The target is a phonon-limited hole mobility at 300 K in the strained plane of 195.7 cm²/(V s) for AlInP2 (P3m1), within 3.0 cm²/(V s). The corresponding biaxial strain in the (0001) plane is located by a sequence of PBEsol calculations in Quantum ESPRESSO 7.5. For the mobility, the bands were fitted to HSE06 in VASP, and the electron–phonon couplings come from a GGA in Quantum ESPRESSO. Calculations can be carried out only at -1.6, -0.8, 0, +0.8 and +1.6 %.

A first calculation at 0 % gives 181.4 cm²/(V s).
The first result lies below the target, but the direction in which to proceed cannot be inferred from one run. At +1.6 %, the value is 151.3 cm²/(V s).
From a linear estimate based on the last two runs, the target lies at about -0.76 %. The next run is therefore made at -0.8 %, the nearest available setting, and gives 193.7 cm²/(V s).
The result is within the tolerance, so the search is complete after three runs.